## Longitudinal speed of sound of crystals of space group Cmmm: screening for a target value

Which of 9 crystals of space group Cmmm has a longitudinal speed of sound of 5.88 km/s, within 0.10 km/s? The longitudinal speed of sound is calculated with LDA in GPAW 26.7.0, one candidate at a time.

From earlier calculations, the mean nearest-neighbour distance is available for every candidate. These values are tabulated below.

| candidate | mean nearest-neighbour distance (Å) |
|---|---|
| ZrGeO4 | 1.927 |
| TiTaAl6 | 2.672 |
| GeSnO4 | 1.914 |
| SrCaRu4P4 | 2.473 |
| HfGeO4 | 1.925 |
| TiSiO4 | 1.816 |
| SrCaFe4As4 | 2.441 |
| Li5Mg3 | 2.890 |
| ScZrCo4Si4 | 2.335 |

Earlier results for crystals of space group Cmmm show that those with a larger mean nearest-neighbour distance mostly have a lower longitudinal speed of sound. This trend, which holds for crystals of space group Cmmm, was used to guide the choice.

The search begins with GeSnO4, which gives 7.56 km/s. This is too high, so a crystal with a larger mean nearest-neighbour distance is taken next: ScZrCo4Si4, with 2.335 Å. It gives 7.40 km/s. The value exceeds the target. A larger mean nearest-neighbour distance is chosen, that of TiTaAl6 (2.672 Å), giving 7.17 km/s. Above target, hence a candidate with a larger mean nearest-neighbour distance: Li5Mg3 (mean nearest-neighbour distance 2.890 Å) gives 5.89 km/s. This crystal is the one sought, and the search ends here.